Our goal here is a band gap of 2.989 eV for TlBr (single layer), within 0.006 eV. We vary the biaxial strain in its plane and calculate each setting with PW91 in GPAW. We can only run calculations at 0, +0.8, +1.6 and +3.2 %, so those are the settings we have to work with.

Running first at 0 %, we get 2.959 eV.

Starting at an end of the range, we get a value that is too low. That leaves one direction to search in. +1.6 % comes next and gives 3.014 eV.

A straight line through our last two results says about +0.87 %. We pick +0.8 %, the setting nearest to it, and get 2.986 eV.

That falls inside the tolerance around the target, and we are done after three runs.

The table below lists every run from above, in the order we ran them.

| strain (%) | band gap (eV) |
|---|---|
| 0 | 2.959 |
| 1.6 | 3.014 |
| 0.8 | 2.986 |